Which of 11 crystals of space group Cmcm has a minimum direct gap of 3.577 eV, within 0.100 eV? To find out, the minimum direct gap was calculated for one candidate after another with LDA in GPAW 26.7.0. The geometries come from an earlier relaxation with r2SCAN.

The mean atomic mass of each candidate is already known and is listed in the table below.

| candidate | mean atomic mass (u) |
|---|---|
| BaCdSO | 74.45 |
| CaSeO4 | 30.51 |
| MgGeO3 | 28.99 |
| BiPO4 | 50.66 |
| CaSO4 | 22.69 |
| CaTeO4 | 38.61 |
| NaSbO3 | 38.55 |
| BiPS4 | 61.37 |
| BaZnSO | 62.69 |
| Na2SeO4 | 26.99 |
| InCl | 75.13 |

Among crystals of space group Cmcm, previous results show that the minimum direct gap is mostly smaller where the mean atomic mass is higher, so the choice was guided by the mean atomic mass.

The calculation for NaSbO3, the first candidate, gives 1.104 eV.

As this is too low, a crystal with a lower mean atomic mass was needed, and Na2SeO4, at 26.99 u, gives 3.542 eV.

This is within the tolerance, so this crystal is the one that was being looked for.